Task: find the pressure at which the lattice parameter c of ZrSnPb2O6 (Amm2) reached 5.837 Å, within 0.009 Å. Calculations were run with PET-OMat-S in UPET. Runs were possible only at 0, 3, 6 and 9 GPa.

Run 1 was made at 0 GPa and gave 6.013 Å. Result too high. Because pressure usually shortens the lattice parameters, the search moved to 3 GPa, which returned 5.947 Å. Fitting a straight line to the last two runs gave about 8.0 GPa. The closest setting on hand, 9 GPa, was run next and gave 5.842 Å. This result was close enough to the target of 5.837 Å, within the tolerance, and the search was finished.